# Search over strain along [010] under uniaxial stress for the wanted volume per atom of Pt2SiGe (Pmn2_1)

We want the strain along [010] under uniaxial stress at which the volume per atom of Pt2SiGe (Pmn2_1) comes to 15.85 Å³, give or take 0.01 Å³, and we are finding it with PET-MAD-S 1.6 in UPET 0.3.1. Only 0, +0.8, +1.6 and +2.4 % are open to us as settings for the runs.

Starting from +2.4 %, we get 15.88 Å³. So far the result is too high. Since stretching a crystal usually gives it more volume, we moved to +1.6 % next, and that gave 15.85 Å³. This meets the target of 15.85 Å³ within the tolerance, and the search is finished.